Searching crystals that contain rubidium for a chosen band gap

The task: find, among 12 crystals that contain rubidium, a crystal whose band gap equals 1.059 eV to within 0.200 eV. MS2 calculations in VASP handle one candidate at a time. We take the crystal structures from an earlier relaxation with PBEsol.

We start from the known mean atomic mass of all candidates:

| candidate | structure | mean atomic mass (u) |
|---|---|---|
| RbAuIBr2 | P-1 | 113.8 |
| CsRbSnF6 | P3m1 | 50.1 |
| RbTcO4 | I4_1/a | 41.1 |
| Rb2Au2IBr5 | P1 | 109.1 |
| RbCl | rock salt | 60.5 |
| Rb4HCl3 | P4/mmm | 56.2 |
| RbAuI2Br | P-1 | 123.2 |
| Rb4HCl3 | I4/mmm | 56.2 |
| RbBaInP2 | P-4m2 | 79.9 |
| Rb4HCl3 | Imma | 56.2 |
| Rb2YTe2F | Cmmm | 89.0 |
| RbAuI3 | C2/m | 132.6 |

Earlier results on crystals that contain rubidium guide the search. In that group, crystals whose mean atomic mass is higher mostly have a smaller band gap.

Rb2Au2IBr5 comes first. Its band gap is 0.391 eV.

The value lies below the target, so the next candidate has a lower mean atomic mass: Rb2YTe2F at 89.0 u, giving 1.081 eV.

The result satisfies the target 1.059 eV, so the search ends here. It takes two runs.